**Crystals of space group I-4: search by mean nearest-neighbour distance**

The task is to find, among 13 crystals of space group I-4, one with a mean nearest-neighbour distance within 0.030 Å of 1.589 Å. Each candidate requires a separate SevenNet-0 calculation in SevenNet 0.13.0.

The mean atomic mass of each candidate, known beforehand, is given in the table.

| candidate | mean atomic mass (u) |
|---|---|
| BaSrHfTiO6 | 54.73 |
| ZnAlGaSe4 | 68.28 |
| MgZnSn2As4 | 78.35 |
| YTaSi2O8 | 37.83 |
| YV2InO8 | 36.13 |
| ZrTiSn2O8 | 42.04 |
| GaPO4 | 27.45 |
| Li2GePbS4 | 52.74 |
| HfSi2SnO8 | 40.11 |
| AlIn4P5 | 64.11 |
| ZrHfSiGeO8 | 41.54 |
| SiGeO4 | 27.45 |
| YScV2O8 | 30.31 |

Rule from earlier results, limited to crystals of space group I-4: a higher mean atomic mass mostly goes with a larger mean nearest-neighbour distance. This rule guides the choice. YV2InO8 is calculated first. Its mean nearest-neighbour distance is 1.853 Å. The value is above the target, which calls for a lower mean atomic mass. GaPO4, at 27.45 u, gives 1.595 Å. This is the crystal sought. The search is complete after two runs.